This search looks through 11 crystals of space group Pmmm for a longitudinal speed of sound of 4.81 km/s, within 0.09 km/s. I ran PET-OMAD-S calculations in UPET for one candidate after another. The table below gives the mean nearest-neighbour distance of each candidate, taken from earlier calculations.

| candidate | mean nearest-neighbour distance (Å) |
|---|---|
| Ti2NbVPdSi3 | 2.59 |
| Al2AsP | 2.52 |
| TiTaMo2 | 2.70 |
| LiYZnP2 | 2.55 |
| YVB4 | 1.97 |
| Hf2SiGe | 2.71 |
| LiYInP2 | 2.63 |
| HfWO4 | 2.02 |
| LiLaCdSbAs | 2.86 |
| Zn2PdPt | 2.64 |
| HfTi2NbSi4 | 2.60 |

Earlier results for crystals of space group Pmmm link the two properties: a larger mean nearest-neighbour distance mostly means a lower longitudinal speed of sound. I pick the candidate accordingly. I started with HfWO4 and obtained 5.80 km/s. To bring the value down, I picked Al2AsP, with a larger mean nearest-neighbour distance (2.52 Å), and got 6.20 km/s. The result for Al2AsP moved away from the target, against the rule of thumb, so mean nearest-neighbour distance alone does not settle the matter. I continued the search. Since the value exceeds the target, I took LiLaCdSbAs, whose mean nearest-neighbour distance is larger at 2.86 Å. The result was 3.55 km/s. The two latest results, joined by a straight line, point to a mean nearest-neighbour distance of roughly 2.70 Å. I chose TiTaMo2, whose mean nearest-neighbour distance of 2.70 Å is closest, and got 4.78 km/s. With this result inside the tolerance, I have found the crystal, after four runs.